For AlGaSbAs (R3m), the biaxial strain in the (0001) plane is varied until the mean nearest-neighbour distance comes to 2.490 Å within 0.002 Å. Runs use UPET 0.3.1 with PET-MAD-S 1.6+D3(BJ). Runs are possible only at -2, -1, 0, +1 and +2 %.

Starting at +1 %, the result is 2.510 Å. The current value is too high. Since stretching a crystal usually moves its atoms apart, the next run uses -1 %, which gives 2.490 Å. That is close enough to 2.490 Å, and no further runs are made.